A volume per atom of 31.9 Å³, to within 0.5 Å³, is the aim of a search among 12 crystals of space group Imm2. Candidates are calculated one at a time with SevenNet-l3i5+D3(BJ) in SevenNet 0.13.0.

Values of the mean atomic mass are known for all candidates and are summarised below.

```
candidate   mean atomic mass (u)
TaNbP2                      84.0
BaTi2SnO6                   44.8
SrCaHf2O6                   58.1
MgZnHgTe3                  112.2
In7As3P3N                   81.1
B5SbAs2P2                   38.8
MgZn2O3                     33.8
Al5SbAs2P2                  46.8
BaSrZr2O6                   50.3
Ga5SbAs2P2                  68.2
ZnSiO3                      28.3
Al2GaP3                     36.1
```

It is known from earlier results for crystals of space group Imm2 that the volume per atom is mostly larger when the mean atomic mass is higher. The search is directed accordingly. The search starts with B5SbAs2P2, giving 13.4 Å³. This is too low, so a crystal with a higher mean atomic mass is taken next: MgZnHgTe3, with 112.2 u. It gives 32.1 Å³. The target value of 31.9 Å³ is reached with this crystal, after two runs in total.